For GeBiSbSe4 (I-4m2), we look for the pressure at which the lattice parameter c comes to 10.7326 Å, allowing 0.0200 Å either way. We use LDA in SIESTA 5.4.2 for each calculation. We can only run the calculations at the following settings: 0, 2, 4 and 8 GPa. Values in between are not available.

The calculation at 0 GPa comes first and gives 11.1981 Å.
So far the value is too high. Here some physics helps: pressure usually shortens the lattice parameters. Following that, we try 4 GPa and get 10.9357 Å.
Following a straight line through the last two runs, the target should be at about 7.1 GPa. So we try 8 GPa, the nearest available setting, and get 10.7369 Å.
This result is within the tolerance, and we are done after three runs.

To sum up, this table shows each run we made, in the same order as in the text.

```json
[
  {"pressure (GPa)": 0, "c (Å)": 11.1981},
  {"pressure (GPa)": 4, "c (Å)": 10.9357},
  {"pressure (GPa)": 8, "c (Å)": 10.7369}
]
```